Among 12 crystals of space group P-1, I looked for one with a formation energy of −0.4793 eV/atom within 0.0700 eV/atom, calculating the formation energy with PBEsol in VASP for one candidate at a time. From earlier calculations, I compiled the mean nearest-neighbour distance of all candidates, as listed below.

| candidate | mean nearest-neighbour distance (Å) |
|---|---|
| Y4Al2Si4SnPb | 2.7676 |
| Na4TeO5 | 2.0939 |
| AgPbF6 | 2.0676 |
| Ca2MgSb2H4O10 | 1.6352 |
| Ca2MgP2H4O10 | 1.4852 |
| KLi4TaO5 | 1.9891 |
| Hf2N2O | 2.0515 |
| TaNbW2Si8 | 2.6295 |
| Li4V2WMoO8 | 2.0269 |
| TaVS5 | 2.2507 |
| Ca2MgAs2H4O10 | 1.5579 |
| Ca2MgBi2H4O10 | 1.6880 |

Within crystals of space group P-1, earlier calculations show that the formation energy mostly rises together with the mean nearest-neighbour distance, such that a larger mean nearest-neighbour distance means a higher formation energy. The search followed this trend.

1. I began with Ca2MgP2H4O10 and found a formation energy of −2.3750 eV/atom.
2. That is too low. Moving to a larger mean nearest-neighbour distance, I calculated TaNbW2Si8, whose mean nearest-neighbour distance is 2.6295 Å, and found −0.4996 eV/atom.

This agrees with −0.4793 eV/atom within the tolerance, so no further candidates needed to be examined.